Goal: a minimum optical phonon frequency of 26 cm⁻¹ (tolerance 2 cm⁻¹) among 14 crystals that contain gallium. Method: WC in SIESTA 5.4.2, one candidate per run. From earlier calculations I already have the volume per atom for every candidate, as shown in the following table.

```
candidate	volume per atom (Å³)
TiGa (P4/mmm)	15.29
GaInSb2 (P3m1)	32.14
AlGaBi2 (P3m1)	32.47
Ga3CuP2Te2 (P-4m2)	23.84
GaInP2 (R3m)	23.13
MgGa2Sb2 (R-3m)	26.39
Ga2SbAs (P3m1)	26.16
GaInSbAs (Pmm2)	28.94
GaInAsP (Pmm2)	24.47
GaSn (NiAs type)	24.08
GaCuS2 (P3m1)	16.92
CaLiGa (P-6m2)	22.45
GaInSbP (Pmm2)	27.41
Ga4SbP3 (Amm2)	22.50
```

Among crystals that contain gallium, earlier results indicate that a larger volume per atom usually comes with a lower minimum optical phonon frequency. This tells me which candidate to try.

1. Starting candidate: CaLiGa, result 47 cm⁻¹.
2. Since the value exceeds the target, I took GaInAsP, whose volume per atom is larger at 24.47 Å³. The result was 64 cm⁻¹.
3. Contrary to the rule of thumb, GaInAsP lies further from the target. The volume per atom is evidently not all that counts, and I went on with further candidates. Since the value exceeds the target, I took GaInSbAs, whose volume per atom is larger at 28.94 Å³. The result was 47 cm⁻¹.
4. To bring the value down, I picked GaInSb2, with a larger volume per atom (32.14 Å³), and got 30 cm⁻¹.
5. Since the value exceeds the target, I took AlGaBi2, whose volume per atom is larger at 32.47 Å³. The result was 27 cm⁻¹.

This is the crystal the search was meant to find, and no further candidates need checking.